We search among 12 crystals that contain aluminium for one with a shear modulus of 35.83 GPa within 2.00 GPa, computing one candidate at a time with PBEsol in VASP. For each candidate, the formation energy is known from earlier calculations. The table lists these values.

```json
[
  {"candidate": "AlAgAs2P2 (C2)", "formation energy (eV/atom)": -0.0804},
  {"candidate": "Al2CS (P-4m2)", "formation energy (eV/atom)": -0.5308},
  {"candidate": "AlTlAsP (R3m)", "formation energy (eV/atom)": -0.1209},
  {"candidate": "ScAl2N3 (I-4m2)", "formation energy (eV/atom)": -1.4940},
  {"candidate": "Al3NiRhIr (P4mm)", "formation energy (eV/atom)": -0.8954},
  {"candidate": "AlRu2Mo (P4/mmm)", "formation energy (eV/atom)": -0.2651},
  {"candidate": "Al2Cu (CdI2 type)", "formation energy (eV/atom)": -0.0993},
  {"candidate": "AlGa3SbAs3 (Pmm2)", "formation energy (eV/atom)": -0.2728},
  {"candidate": "Al2GaSb2N (Cm)", "formation energy (eV/atom)": -0.2190},
  {"candidate": "SrAlSn (P6_3/mmc)", "formation energy (eV/atom)": -0.4821},
  {"candidate": "Ca3Al2Si2 (Immm)", "formation energy (eV/atom)": -0.4413},
  {"candidate": "AlGa3Ir4 (Im-3m)", "formation energy (eV/atom)": -0.5328}
]
```

Among crystals that contain aluminium, a higher formation energy has mostly gone together with a lower shear modulus in earlier results, and the search makes use of this.

The first candidate is Al3NiRhIr, and its shear modulus comes out as 89.86 GPa. Too high. Next comes AlAgAs2P2, with a higher formation energy of −0.0804 eV/atom. We obtain 27.86 GPa. From a linear estimate through the last two points, the target lies at a formation energy of about −0.1852 eV/atom. Al2GaSb2N, at −0.2190 eV/atom, comes closest and returns 35.91 GPa. The value meets the target of 35.83 GPa within the tolerance, so this crystal is the one we want.